**Finding the share of Ge replaced by Si that gives ZnGeP2 (P-4m2) a set volume per atom**

The volume per atom of ZnGeP2 (P-4m2) depends on the share of Ge replaced by Si. We look for the setting that gives 19.67 Å³, within 0.05 Å³. Each run uses PBEsol in VASP. We can run the calculation only at 0, 33.3, 66.7 and 100 %.

Run one uses 33.3 % and yields 19.34 Å³. We fall short of the target. A second run at 66.7 % shows the direction. It gives 19.02 Å³. This moves away from the target. So the next run uses 0 %, in the opposite direction. It yields 19.68 Å³. That is close enough to 19.67 Å³, and we stop here after three runs. We interpolate between the runs. Exactly 19.67 Å³ comes at about 1.0 %.